Which biaxial strain in the (001) plane gives Zn2TeS (P-4m2) the wanted volume per atom

At which biaxial strain in the (001) plane does the volume per atom of Zn2TeS (P-4m2) come to 22.941 Å³, within 0.030 Å³? This was answered with PBEsol calculations in Quantum ESPRESSO 7.5. Runs were possible only at -3, -2, -1 and 0 %.

A first calculation at −1 % returned 23.144 Å³.

It is known that stretching a crystal usually gives it more volume. Because the current value was too high, −2 % was chosen next. It gave 22.938 Å³.

This was close enough to 22.941 Å³ to end the search. In total it took two runs.

The runs, interpolated, gave about −1.99 % as the setting for exactly 22.941 Å³.